The target is a minimum direct gap of 1.68 eV for WO3 (P2_1/c), to within 0.03 eV. The setting varied is biaxial strain in the (100) plane, and each run uses PBEsol in GPAW. The data cover the settings -3, 0, +1.5 and +3 % and no others.

The first run, at 0 %, gives 1.46 eV. Too low, and with only one point the trend is unknown. A run at +1.5 % gives 1.30 eV. Drawing a straight line through the two latest results puts the target near -2.1 %. At -3 %, the nearest setting, the result is 1.67 eV. Here the result is close enough to 1.68 eV to fall within the tolerance, which ends the search.